**Screening crystals that contain fluorine for a target minimum direct gap**

The target is a minimum direct gap of 4.593 eV within 0.100 eV. Candidates are 11 crystals that contain fluorine, calculated successively with HSE06@PBE in GPAW. The underlying crystal structures were obtained by relaxation with PBEsol. Already known for all candidates is the mean atomic mass, shown below.

| candidate | structure | mean atomic mass (u) |
|---|---|---|
| Na2MgF4 | I4/mmm | 21 |
| LiCd5O3F5 | R3m | 51 |
| MgZnCd2F8 | Immm | 39 |
| Tl2SiF6 | Fm-3m | 61 |
| Cs2NaF3 | P-3m1 | 58 |
| RbKZn2F6 | P4/mmm | 37 |
| RbKAs2F12 | P-1 | 31 |
| Rb2LiRhF6 | P-3m1 | 39 |
| LiGaF4 | P-43m | 25 |
| K2SnF6 | P-3m1 | 35 |
| ZnSn2F6 | Immm | 46 |

Earlier results for crystals that contain fluorine show that a higher mean atomic mass mostly goes with a smaller minimum direct gap, which guides the choice.

First, LiCd5O3F5 is calculated: 2.298 eV. Since the value lies below the target, we turn to K2SnF6, whose mean atomic mass is lower at 35 u. It gives 7.666 eV. Linear estimation suggests a mean atomic mass of about 44 u. Among those left, ZnSn2F6 (46 u) is closest, with a result of 4.545 eV. This is the crystal sought, found after three runs.